An elastic constant C33 of 66.2 GPa, within 10.0 GPa, is sought among 12 crystals that contain tin. Candidates are calculated one after another with PBEsol in the unnamed plane-wave code.

Earlier calculations provide the volume per atom of all candidates. They are collected in the table below.

```
candidate,volume per atom (Å³)
CuAu2Sn3 (P-3m1),21.086
Ni3Sn2Sb (P6/mmm),16.867
AgSnBi (R-3m),28.001
Sn2SeS3 (R-3m),23.970
GeSnS2 (R-3m),21.284
NiPt2Sn (P4/mmm),14.956
BaSnO2 (P4mm),17.909
Zn2SiSnP4 (I-4),20.431
InNiAuSn (P3m1),19.205
LaScSn (I4/mmm),28.403
CdSn4Te5 (I4),30.202
Si3GeSnC3 (R3m),13.831
```

Earlier results for crystals that contain tin show that those with a larger volume per atom mostly have a lower elastic constant C33. This trend guided the choice of candidates.

The first candidate is GeSnS2. Its elastic constant C33 is 103.3 GPa.

The result is too high. The next crystal, Sn2SeS3, has a larger volume per atom of 23.970 Å³. It yields 86.1 GPa.

The last two results define a straight line. It reaches the target near a volume per atom of 27.078 Å³. AgSnBi, with 28.001 Å³, is closest. It yields 64.8 GPa.

This is the crystal that was looked for. No further crystals were checked.